## Setting the density of ZrHfZn2 (P4mm) by adjusting the share of Hf replaced by Nb

The aim is to find the share of Hf replaced by Nb at which the density of ZrHfZn2 (P4mm) equals 8.936 g/cm³ to within 0.070 g/cm³. I use PBE calculations carried out with VASP 6.6.1. Only the settings 0, 33.3, 66.7 and 100 % could be computed, so the answer has to be chosen from among them.

I start at 100 % and obtain 7.482 g/cm³. My first result, obtained at one limit of the settings, was below the target. With only one direction left to explore, I ran 66.7 % next and obtained 7.987 g/cm³. A linear estimate from the last two points gives about 4 %. I therefore run at 0 %, the nearest available setting, and get 8.908 g/cm³. This matches the target of 8.936 g/cm³ within the tolerance, so I stopped the search after three runs.

The following table collects these runs in the order I made them.

```
share replaced (%),density (g/cm³)
100,7.482
66.7,7.987
0,8.908
```